Among 11 crystals of space group C2/m, one with a formation energy of -2.6397 eV/atom to within 0.1000 eV/atom is sought. Each candidate in turn is calculated with r2SCAN in VASP. The mean nearest-neighbour distance of every candidate is known from previous calculations and is collected in the following table.

```json
[
  {"candidate": "Sn4TeSeS2", "mean nearest-neighbour distance (Å)": 2.919},
  {"candidate": "SnPb5Te6", "mean nearest-neighbour distance (Å)": 3.230},
  {"candidate": "LuGaO3", "mean nearest-neighbour distance (Å)": 2.000},
  {"candidate": "Mg2Mn3O8", "mean nearest-neighbour distance (Å)": 1.901},
  {"candidate": "AlGa3Cu4O8", "mean nearest-neighbour distance (Å)": 1.885},
  {"candidate": "Sn5PbS6", "mean nearest-neighbour distance (Å)": 2.864},
  {"candidate": "Mg2GeSn2O8", "mean nearest-neighbour distance (Å)": 1.940},
  {"candidate": "CaFeBrO2", "mean nearest-neighbour distance (Å)": 2.212},
  {"candidate": "MgV2O6", "mean nearest-neighbour distance (Å)": 1.737},
  {"candidate": "ZrTiO4", "mean nearest-neighbour distance (Å)": 1.954},
  {"candidate": "Zr5C2N3", "mean nearest-neighbour distance (Å)": 2.299}
]
```

Previous results for crystals of space group C2/m show mean nearest-neighbour distance and formation energy rising mostly together, those with a larger mean nearest-neighbour distance having a higher formation energy. This guides the selection.

Mg2Mn3O8 is taken first, with a result of -2.3885 eV/atom.

The result is too high. The next candidate therefore has a smaller mean nearest-neighbour distance: MgV2O6, at 1.737 Å, which gives -2.6899 eV/atom.

With this result the search is complete after two runs, and this crystal is the one sought.